Which strain along [001] under uniaxial stress gives WMo3 (Pmma) the mean nearest-neighbour distance we want?

At which strain along [001] under uniaxial stress does the mean nearest-neighbour distance of WMo3 (Pmma) reach 2.6951 Å, within 0.0010 Å? I answer this with PBEsol calculations in VASP. For this exercise, runs are possible at 0, +1.2, +2.4 and +3.6 % only.

My first run, at 0 %, gives 2.7149 Å. Too high on the first run, at a setting that cannot be pushed further: so the remaining candidates all lie on one side. The next run uses +2.4 % and gives 2.6957 Å. The result lies within the tolerance, so I am done after two runs.